## Tuning the electronic permittivity of ZrTiPb2O6 (P4mm) by strain along [110] under uniaxial stress

The question considered here is the strain along [110] under uniaxial stress at which ZrTiPb2O6 (P4mm) attains an electronic permittivity of 6.74, with a tolerance of 0.01. Calculations with PBEsol, carried out in VASP, are used to answer it. Calculations are available only at -3, -2, -1 and 0 %.

The search begins at -3 %, where the result is 6.62. A value that is too low at the very edge of the range leaves only one direction open. Accordingly, -2 % is tried next, with a result of 6.66.

The last two results, joined by a straight line, point to about 0.0 %. The nearest available setting is used, at 0 %, and gives 6.74. The value is thus close enough to the target of 6.74, and the search concludes.